Tuning the mean nearest-neighbour distance of Al2PN (P3m1) by biaxial strain in the (0001) plane

This brief looks for the biaxial strain in the (0001) plane at which Al2PN (P3m1) has a mean nearest-neighbour distance of 2.033 Å, to within 0.001 Å. The calculations use r2SCAN and are run with the unnamed code. For reference, the available settings are -0.75, 0, +0.75 and +1.5 %, and no others.

We begin at 0 %, which gives 2.024 Å. A value that is too low calls for a change of setting, and stretching a crystal usually moves its atoms apart. The next choice is +0.75 %, with a result of 2.028 Å. A linear estimate from the last two runs puts the target near +1.69 %. The closest setting that can be used is +1.5 %, and it gives 2.033 Å. The result meets the target within the tolerance, which ends the search after three runs.

The following table gathers these runs in the sequence in which they were performed.

| strain (%) | mean nearest-neighbour distance (Å) |
|---|---|
| 0 | 2.024 |
| 0.75 | 2.028 |
| 1.5 | 2.033 |